## Adjusting share of Sb replaced by As to reach a chosen lattice parameter a in Mg3Sb2 (C2/m)

This search varies the share of Sb replaced by As for Mg3Sb2 (C2/m). The target lattice parameter a is 7.38 Å, within 0.03 Å. Each run is a calculation with PET-OMAD-S in UPET. Calculations can be done at 0, 25, 50, 75 and 100 % and at no other setting.

Start at 0 %. The run gives 7.88 Å.

The first run used a setting at one end of the range. Its value was too high. Only settings on one side remain. The next run uses 25 %. It gives 7.75 Å.

A linear estimate from the last two runs gives about 96 %. The run is made at 100 %, the nearest setting. Result: 7.38 Å.

The result is close enough to the target. No further run is needed.